### Finding the share of Se replaced by Te that gives PtSeS (single layer) a chosen band gap

For PtSeS (single layer), the band gap is to be brought to 1.10 eV within 0.03 eV by choosing the share of Se replaced by Te. Runs use PBEsol in VASP. Runs are possible only at 0, 25, 50, 75 and 100 %.

First run at 0 %: the result is 1.52 eV. The first run used the setting at one end of the range, and its value was too high. Only settings on one side remain, so 25 % is next. It gives 1.28 eV. The last two runs, joined by a straight line, point to about 44 %. The run is made at 50 %, the nearest setting, and gives 1.12 eV. The result is within the tolerance. The search is complete after three runs.